Here, PBEsol calculations in Quantum ESPRESSO 7.5 locate the strain along [001] under uniaxial stress that gives K2TaNbO6 (Pm) a band gap of 1.85 eV to within 0.01 eV. Only the settings 0, +1.5, +3 and +4.5 % are available for this search.

A first run at 0 % returns 1.91 eV. The first result, from a setting at the end of the range, lies above the target. The remaining settings all lie on one side, and the search picks +1.5 % from them. This run returns 1.85 eV. The run at +1.5 % meets the target of 1.85 eV with 1.85 eV, after two runs in all.